# Screening crystals of four elements for a target density of states at the Fermi level

Sought among 11 crystals of four elements: a density of states at the Fermi level of 0.69 states/eV per atom, within 0.03 states/eV per atom. Candidates are calculated one at a time with LDA (VWN) in FLEUR. Before these calculations, all structures were relaxed with PBEsol.

Candidates and their known mean atomic mass:

```
candidate    structure  mean atomic mass (u)
Ta3Ni3SiGe2        P-6                  99.1
Lu2TiCoO6        Fm-3m                  55.3
HfVCoSi2         I-4m2                  68.9
La2TiCoO6        Fm-3m                  48.1
Ta3Pt3SiGe2        P-6                 144.6
Mn2AlGaGe2        P4mm                  58.6
Ta3Co3SiGe2        P-6                  99.2
TaNbVC3           P3m1                  60.1
Y2MnCoPb2        P-4m2                 117.7
Gd2MnCoPb2       P-4m2                 140.5
La2MnCoPb2       P-4m2                 134.3
```

In earlier results for crystals of four elements, mean atomic masses and densities of states at the Fermi level mostly rise together: a higher mean atomic mass usually means a higher density of states at the Fermi level. This guides the choice.

1. First candidate: TaNbVC3, 0.40 states/eV per atom.
2. Since the target is undershot, the next candidate is Ta3Co3SiGe2, whose mean atomic mass is higher at 99.2 u, and it returns 0.75 states/eV per atom.
3. By a straight line through the last two results, the target lies near a mean atomic mass of 92.5 u. Ta3Ni3SiGe2, at 99.1 u, comes nearest and gives 0.88 states/eV per atom.
4. Contrary to the rule of thumb, Ta3Ni3SiGe2 moved the result away from the target. Something besides mean atomic mass matters here. The search goes on. Since the value exceeds the target, a crystal with a lower mean atomic mass is chosen next. This is HfVCoSi2, at 68.9 u, which gives 0.68 states/eV per atom.

Close enough to 0.69 states/eV per atom, so this is the crystal sought.